# Finding a crystal with a chosen gap between filled and empty levels among aluminium-doped crystals that contain phosphorus

The goal is a gap between filled and empty levels of 0.32 eV, within 0.03 eV, found among 10 aluminium-doped crystals that contain phosphorus. The gap between filled and empty levels of each candidate is calculated in turn with PBE in VASP.

From earlier calculations, we already know the distance to the site's neighbours of every candidate. The table lists them.

```
candidate   crystal structure                                                             defect  mean distance to neighbours (Å)
ZnSnAsP                  Pmm2                                         Al-doped, cell of 32 atoms                             2.45
GaIn5As4P2                 Cm                                         Al-doped, cell of 24 atoms                             2.47
Mg2CdAsP                 P3m1                                         Al-doped, cell of 30 atoms                             2.49
Ga2AsP                    R3m                                         Al-doped, cell of 28 atoms                             2.43
GaInAsP                  Pmm2  Al-doped, −1% biaxial strain in the (100) plane, cell of 32 atoms                             2.44
Ga7AsP6                  Imm2                                         Al-doped, cell of 28 atoms                             2.39
InBP2                   P-4m2                                         Al-doped, cell of 32 atoms                             2.42
B3PN2                      Cm                                         Al-doped, cell of 36 atoms                             1.77
In4AsP3                   R3m                                         Al-doped, cell of 32 atoms                             2.44
In4SbAsP2                 R3m                                         Al-doped, cell of 32 atoms                             2.55
```

We can use a trend seen before in aluminium-doped crystals that contain phosphorus: a larger distance to the site's neighbours mostly comes with a smaller gap between filled and empty levels. It points to the next candidate. Candidate one is Al-doped Ga2AsP, which gives 0.79 eV. The result is too high. We move to Al-doped In4SbAsP2, whose distance to the site's neighbours is larger at 2.55 Å, and get 0.00 eV. Drawing a straight line through the last two results, the target should lie near a distance to the site's neighbours of 2.50 Å. The closest remaining candidate is Al-doped Mg2CdAsP (2.49 Å), which gave 0.00 eV. Since the result is too low, we turn to Al-doped GaInAsP, which has a smaller distance to the site's neighbours (2.44 Å). It gives 0.33 eV. With 0.33 eV, Al-doped GaInAsP is close enough to 0.32 eV. The search took four runs.